Matching a target density within crystals of space group R-3m

We search 9 crystals of space group R-3m for one with a density of 6.55 g/cm³, within 0.10 g/cm³, and calculate the density with rev-vdW-DF2 in VASP 6.6.1 for one candidate at a time.

The following table gives the known mean atomic mass for each candidate.

```json
[
  {"candidate": "CoNiSi4", "mean atomic mass (u)": 38.3},
  {"candidate": "Sb8Se9", "mean atomic mass (u)": 99.1},
  {"candidate": "GeBi2P2I2", "mean atomic mass (u)": 115.2},
  {"candidate": "Sc2GeTe4", "mean atomic mass (u)": 96.1},
  {"candidate": "ZnCl2", "mean atomic mass (u)": 45.4},
  {"candidate": "Sb", "mean atomic mass (u)": 121.8},
  {"candidate": "SrMgI4", "mean atomic mass (u)": 103.3},
  {"candidate": "CdCl2", "mean atomic mass (u)": 61.1},
  {"candidate": "HgCl2", "mean atomic mass (u)": 90.5}
]
```

The search relies on earlier results for crystals of space group R-3m, in which a higher mean atomic mass mostly comes with a higher density. First we calculate CdCl2 and obtain 4.05 g/cm³. The result is too low, so we move to a crystal with a higher mean atomic mass: Sb, with 121.8 u. It gives 6.81 g/cm³. A linear estimate from the last two results suggests a mean atomic mass of roughly 116.1 u. The closest remaining candidate is GeBi2P2I2, with 115.2 u, whose calculation yielded 6.69 g/cm³. The last value lies above the target, so the next candidate needs a lower mean atomic mass. We choose SrMgI4 (103.3 u), which gives 4.49 g/cm³. This report ends the search with no match. The results and the search rule narrow the mean atomic mass of the wanted crystal to a range from 103.3 u to 115.2 u. The candidates we have not yet tried all lie outside that range. Of the results we have, GeBi2P2I2's 6.69 g/cm³ comes closest.